Which of 13 point defects in crystals that contain oxygen has a defect formation energy of 5.144 eV, within 0.400 eV? The defect formation energy is calculated with r2SCAN in VASP for one candidate at a time. For each candidate, the outward shift of the neighbours is known from earlier calculations and is given below.

```
candidate	crystal structure	defect	mean outward shift of neighbours (Å)
HfTi4Pb5O15	Cm	Ti vacancy (site 2 of 4), cell of 24 atoms	0.273
Na2Zn2O3	P2_1/c	O vacancy (6-fold site), cell of 27 atoms	-0.550
BaSrZrGeO6	F-43m	Sr vacancy, cell of 39 atoms	0.099
Ti3NbO8	Cmmm	Ti vacancy (site 2 of 2), cell of 23 atoms	0.135
MgZnCdO3	P2_1/m	Zn-on-Mg antisite, cell of 24 atoms	0.025
Ba3CaRu2O9	P6_3/mmc	Ba vacancy (site 1 of 2), cell of 29 atoms	0.035
Mg4ZnO5	C2/m	O vacancy (next to 5 Mg and 1 Zn), cell of 29 atoms	-0.024
ZnCdO2	P3m1	Zn vacancy (site 1 of 2), cell of 31 atoms	0.205
Mg2ZnCdO4	Pm	Mg vacancy (site 2 of 2), cell of 31 atoms	0.194
MgSiO3	R3c	Si-on-Mg antisite, cell of 40 atoms	0.057
Y2TaNbO8	C2	Y vacancy (site 1 of 2), cell of 23 atoms	0.163
Sc2GaInO6	R3	In vacancy, cell of 39 atoms	0.177
ScBiSO2	P-6m2	Sc-on-Bi antisite, cell of 30 atoms	-0.128
```

Earlier results for point defects in crystals that contain oxygen show that those with a larger outward shift of the neighbours mostly have a higher defect formation energy. This guides the choice of candidates. The search starts with the Ti vacancy in Ti3NbO8, whose defect formation energy comes out as 10.089 eV. Because the result is too high, the O vacancy in Mg4ZnO5 is calculated next. Its outward shift of the neighbours of −0.024 Å is smaller, and it yields 6.670 eV. A linear estimate from the last two results puts the target near an outward shift of the neighbours of −0.095 Å. The nearest remaining candidate is the Sc-on-Bi antisite in ScBiSO2 (−0.128 Å), which yields −5.991 eV. The search ends without a match. According to the results obtained and the rule guiding the search, the wanted crystal should have an outward shift of the neighbours between −0.128 Å and −0.024 Å, yet no candidate still untried falls in this range. The nearest value, 6.670 eV, belongs to the O vacancy in Mg4ZnO5.